**The substitution energy across antimony-doped crystals: a search for a set value**

Among 11 antimony-doped crystals, one with a substitution energy of 1.16 eV to within 0.20 eV is sought. Candidates are calculated one after another, using PBE in VASP. For each candidate, the distance to the site's neighbours from earlier calculations is given in the following table.

```
candidate  crystal structure                      defect  mean distance to neighbours (Å)
Pt3SiGe                 Cmcm  Sb-doped, cell of 30 atoms                           2.6959
Mg2SnPCl3             P4/mmm  Sb-doped, cell of 28 atoms                           2.7491
SiGe5N8                   Pm  Sb-doped, cell of 28 atoms                           2.0505
Sc3GaN4                   Pm  Sb-doped, cell of 32 atoms                           2.8064
MgAlGaO4                Imma  Sb-doped, cell of 28 atoms                           2.2100
Si3Ge                   R-3m  Sb-doped, cell of 32 atoms                           2.5838
Ti4Si3Ge                Fmmm  Sb-doped, cell of 32 atoms                           2.8826
TaNbCN                   R3m  Sb-doped, cell of 28 atoms                           2.3129
Ga5InN6                   Cm  Sb-doped, cell of 36 atoms                           2.4859
Si3Ge5                  P3m1  Sb-doped, cell of 32 atoms                           2.6558
Pt4SiGe                 C2/m  Sb-doped, cell of 24 atoms                           2.6666
```

Earlier results show that for antimony-doped crystals the substitution energy is mostly lower when the distance to the site's neighbours is larger. The choice of candidates follows this trend.

The first calculation, for Sb-doped Si3Ge5, gives 0.86 eV.

As the result lies below the target, Sb-doped Si3Ge is chosen next for its smaller distance to the site's neighbours of 2.5838 Å. It yields 1.05 eV.

The value is within the tolerance of the target, so this is the crystal that was looked for, and two runs were needed.